Using PBE+rVV10L in VASP, runs at several settings of biaxial strain in the (111) plane are made until the volume per atom of CaTe (rock salt) lies within 0.1 Å³ of 31.3 Å³. Results can be obtained for -3, -2, -1 and 0 %, and for no other settings.

A first calculation at −3 % yields 30.9 Å³.

The value so far is too low. Since stretching a crystal usually gives it more volume, the next setting is −2 %, which gives 31.3 Å³.

This is within the tolerance, so the search ends here.